**Search over pressure for a target density in HfNiSi (half-Heusler)**

The aim is to find the pressure at which the density of HfNiSi (half-Heusler) reaches 9.9 g/cm³, within 0.1 g/cm³. This is determined by calculations with PBE in CP2K 2026.2. The runs are restricted to the settings 0, 4, 8 and 16 GPa.

The first setting tested was 0 GPa, giving 9.1 g/cm³. Because pressure raises the density, a result that is too low indicates on which side the next setting lies. 4 GPa was therefore run, giving 9.3 g/cm³. Joining the last two results by a straight line puts the target at roughly 16.0 GPa. At 16 GPa, the nearest available setting, the result was 9.9 g/cm³. At 16 GPa, the result of 9.9 g/cm³ satisfies the target of 9.9 g/cm³. In total, three runs were needed.